Adjusting biaxial strain in the (010) plane to reach a target mean nearest-neighbour distance in KLaSn2O6 (Amm2)

Calculations at the PBE level in VASP are used here to find at which biaxial strain in the (010) plane the mean nearest-neighbour distance of KLaSn2O6 (Amm2) equals 2.2146 Å, within 0.0020 Å. At present, the calculations can be carried out at -2, -1, 0, +1 and +2 % only.

A first run at -2 % comes out at 2.1833 Å. At present the value is too low. Physics tells us that stretching a crystal usually moves its atoms apart, so 0 % comes next. Its result is 2.2094 Å. Going further in the same direction, the run at +2 % gives 2.2153 Å. That is close enough to 2.2146 Å, and the search stops after three runs. By interpolation, the value would be exactly 2.2146 Å at about +1.76 %.